Out of 9 point defects in crystals that contain carbon, which one comes to a change in volume per atom of -0.843 %, within 0.100 %? We check the candidates one after another with PET-MAD-S 1.6 in UPET 0.3.1.

The table below collects the distance to the site's neighbours of each candidate, taken from earlier calculations.

```
candidate,crystal structure,defect,mean distance to neighbours (Å)
Nb2CN,R-3m,7.14% Ti,2.18
HfWCN,P3m1,"B-doped, cell of 36 atoms",2.28
Ti2C,R-3m,"P-doped, cell of 36 atoms",2.31
Ge5C,I-4m2,"In-doped, cell of 30 atoms",2.63
SnC,P6_3mc,"Ga-doped, cell of 32 atoms",2.09
Hf2CN,R-3m,"Zr-doped, −0.5% biaxial strain in the (0001) plane, cell of 32 atoms",2.31
NbMo2CN2,P3m1,"F-doped, cell of 24 atoms",2.33
SnGeSiC,R3m,"Sb-doped, cell of 32 atoms",2.49
HfNb3Al2C2,P3m1,"Sc-doped, cell of 32 atoms",2.27
```

Previous results give us a rule of thumb for point defects in crystals that contain carbon. When their distance to the site's neighbours is larger, their change in volume per atom is mostly larger too, and this guides the choice. The first candidate is Sc-doped HfNb3Al2C2, with a change in volume per atom of 0.718 %. That is too high, so the next pick has a smaller distance to the site's neighbours: Nb2CN with 7.14% Ti, at 2.18 Å. It gives -0.814 %. This crystal fits the target of -0.843 %, and the search ends here.